**Screening crystals that contain tantalum for a given Drude plasma energy**

Which of 8 crystals that contain tantalum has a Drude plasma energy of 4.8 eV, within 0.1 eV? We calculate the Drude plasma energy for one candidate at a time with PBE+D3(BJ) in GPAW 26.7.0.

The table below summarizes what earlier calculations give for the volume per atom of each candidate.

```
candidate  structure  volume per atom (Å³)
TaSe2      CdI2 type                  21.0
TaSe2           R-3m                  21.4
TaS2             R3m                  18.7
TaSe2            R3m                  21.1
TaTe2            R3m                  25.4
TaS2            R-3m                  19.0
TaTe2           R-3m                  25.6
TaS2       CdI2 type                  18.5
```

For crystals that contain tantalum, a larger volume per atom has mostly gone along with a lower Drude plasma energy in earlier results. That trend guides which candidate to try. The first candidate is TaS2 (R3m), with a Drude plasma energy of 3.0 eV. The value falls short, so we move to TaS2 (CdI2 type), with a smaller volume per atom of 18.5 Å³, and obtain 4.8 eV. That settles it: this is the crystal the search set out to find.